## Finding the strain along [11-20] under uniaxial stress that gives Pt3Se4S2 (P-3m1) a target transverse strain

The aim of this search is to find the strain along [11-20] under uniaxial stress at which the transverse strain of Pt3Se4S2 (P-3m1) reaches -0.32 %, within 0.06 %. Each run is a PBE+D3(BJ) calculation in VASP. Runs are available only at the following settings: -1.5, -0.75, +0.75 and +1.5 %.

The search starts at +1.5 %, where the result is -0.58 %.

Because a crystal that is stretched in one direction usually shrinks across it, and the value so far is too low, the workflow moves to +0.75 %. This run gives -0.30 %. The search is complete after two runs, because this value is within the tolerance.